The biaxial strain in its plane is varied until the film height of Sb2Te2Se (single layer) equals 7.165 Å to within 0.009 Å. Each run is a calculation with PET-MAD-S 1.6 in UPET. Runs can be carried out at -0.8, 0, +0.8 and +1.6 % only.

The search begins at 0 %, where the result is 7.223 Å. This is too high. Since a single run does not show in which direction to move, a second run is made at +1.6 %, giving 7.107 Å. From the last two points, a linear estimate puts the target at roughly +0.80 %. Using +0.8 %, the nearest available setting, the calculation gives 7.165 Å. The deviation from 7.165 Å is within the tolerance. The search is therefore complete after three runs.